## Crystals of the Cu3Au type screened by longitudinal speed of sound

rev-vdW-DF2 calculations in CP2K 2026.2, done one candidate at a time, are used to find which of 12 crystals of the Cu3Au type has a longitudinal speed of sound within 0.08 km/s of 3.89 km/s. The table below gives the volume per atom for each candidate, taken from earlier calculations.

| candidate | volume per atom (Å³) |
|---|---|
| LaPd3 | 18.855 |
| LaSn3 | 28.984 |
| Pd3Sn | 16.615 |
| YPd3 | 17.284 |
| InIr3 | 15.685 |
| LuIn3 | 24.011 |
| GaIr3 | 14.428 |
| ZrPd3 | 16.071 |
| Al3Rh | 14.499 |
| AgPt3 | 15.805 |
| LuAl3 | 18.158 |
| TaPd3 | 15.402 |

Among crystals of the Cu3Au type, a larger volume per atom has mostly gone with a lower longitudinal speed of sound in earlier results. This guides which candidate to try next.

1. InIr3 is the first candidate. Its result is 4.54 km/s.
2. This is too high, so we move to a crystal with a larger volume per atom: LaPd3, with 18.855 Å³. It gives 4.24 km/s.
3. We next take LuIn3, whose volume per atom of 24.011 Å³ is closest to the linear estimate of 22.553 Å³ from the last two results. It gives 3.15 km/s.

After three runs, we stop the search without having found the crystal we were looking for. The rule we followed, together with the values obtained so far, places the wanted volume per atom between 18.855 Å³ and 24.011 Å³. No candidate left on the list lies in that interval. The nearest value we obtained was 4.24 km/s, for LaPd3.